**A worked example: setting the density of HfO2 (P2_1/c) through the strain along [010] under uniaxial stress**

We wish to determine the strain along [010] under uniaxial stress that brings the density of HfO2 (P2_1/c) to 9.887 g/cm³, to within 0.005 g/cm³. The calculations are made in Quantum ESPRESSO 7.5 with PBE. It should be kept in mind that runs are possible at -2, -1, 0, +1 and +2 % and at no other settings.

We begin at 0 % and obtain 9.863 g/cm³. The current value is too low. From physics we expect the following: stretching a crystal usually lowers its density. Following this, we continue with -2 % and obtain 9.912 g/cm³. Assuming a straight line through the two most recent points, we expect the target at about -1.0 %. The run at -1 %, the nearest available setting, gives 9.884 g/cm³. This lies within the tolerance, and we stop the search at this point.